## The electron affinity of films with (010) faces that contain sulfur and the selection of a candidate

The search covered 10 films with (010) faces that contain sulfur, and the aim was an electron affinity of 3.9 eV, within 0.1 eV. The electron affinity was obtained for each candidate in turn with HSE06 in VASP 6.6.1. Before these calculations, the structures had been relaxed with a different method, PBEsol.

For each candidate, the band gap was available from previous calculations, as the table shows.

```
candidate         crystal structure                   film  band gap (eV)
PdSeS(010)                   Pca2_1                 17.6 Å           0.50
Cu2SnS3(010)                     Cc                 17.2 Å           0.88
Ge3TeSeS(010)                    Cm                  7.9 Å           1.18
Zn3Hg2SeS4(010)                Imm2                  4.0 Å           2.44
SnS(010)                       Pnma                  6.0 Å           1.08
SiSnSO3(010)                      –  9 Å, S at the surface           2.18
Hg2SeS(010)                      Cm                 10.6 Å           1.47
Ge3Te2S(010)                     Cm                  6.1 Å           0.81
Bi2Sb2Te3S3(010)                 Cm                  4.1 Å           2.14
Mg5Se2S3(010)                    Cm                  6.1 Å           3.78
```

The selection was guided by earlier results for films with (010) faces that contain sulfur, in which the electron affinity was mostly smaller where the band gap was larger.

For Cu2SnS3(010), the first candidate, the electron affinity was 4.7 eV.

As the value was above the target, SiSnSO3(010) was calculated next, having a larger band gap, 2.18 eV. It gave 3.8 eV.

The calculation for SiSnSO3(010) gave 3.8 eV, which met the target. In all, two runs had been made.